At which pressure does the density of Si5Sn7 (P3m1) come to 4.932 g/cm³, within 0.006 g/cm³? I answered this with calculations using PBEsol in VASP 6.6.1. Only 0, 0.5, 1 and 1.5 GPa can be used as settings.

The first run, at 0 GPa, gives 4.808 g/cm³. I found the value to be too low. As pressure raises the density, the next setting to try was 1 GPa, and it gave 4.894 g/cm³. Drawing a straight line through the two most recent results puts the target at roughly 1.44 GPa. The nearest setting I can use is 1.5 GPa. It gives 4.936 g/cm³. That is close enough to the target of 4.932 g/cm³, and no further runs were needed.